Search for a target band gap among crystals that contain germanium

Which of 15 crystals that contain germanium comes to a band gap of 2.849 eV, within 0.100 eV, was determined through successive HSEsol calculations in VASP 6.6.1, one candidate per run. The underlying structures are those obtained from an earlier relaxation with PBE. The candidates are listed below together with their known mean atomic masses.

| candidate | mean atomic mass (u) |
|---|---|
| Si2Ge (I-4m2) | 42.93 |
| Si2Ge3Sn (I-4m2) | 65.46 |
| ZrHf2GeO8 (Pmm2) | 54.07 |
| HfGeO3 (Amm2) | 59.82 |
| TiGe (zinc blende) | 60.25 |
| Ca6Ge2SO (Fm-3m) | 43.38 |
| Si2GeSn3C6 (Cm) | 46.42 |
| Si7Ge4Sn3 (Cm) | 60.23 |
| Sc2ZrGeO7 (Cmc2_1) | 33.25 |
| Mg4Si2GeSnN8 (P1) | 28.55 |
| MgGeN2 (R-3m) | 31.24 |
| GeSnO4 (P2_1/c) | 42.56 |
| GeCO4 (C2) | 24.77 |
| TiPtGe (half-Heusler) | 105.19 |
| CaCdGeSe3 (P-6) | 77.01 |

The choice was guided by earlier results for crystals that contain germanium, in which a higher mean atomic mass usually accompanied a smaller band gap.

For TiGe, the first crystal calculated, the band gap is 0.673 eV. The value being too low, the search turns to MgGeN2, which has a lower mean atomic mass (31.24 u). Its calculated value is 3.392 eV. According to a linear estimate, the target corresponds to a mean atomic mass of about 37.03 u. The candidate closest to this among those left is Sc2ZrGeO7 (33.25 u), with a result of 3.389 eV. The value being too high, the search turns to GeSnO4, which has a higher mean atomic mass (42.56 u). Its calculated value is 2.367 eV. The search ended without a match. Taken together, the results and the rule that guided the search place the sought crystal at a mean atomic mass between 33.25 u and 42.56 u, yet none of the remaining candidates falls within that interval. The closest value obtained was that of GeSnO4, at 2.367 eV.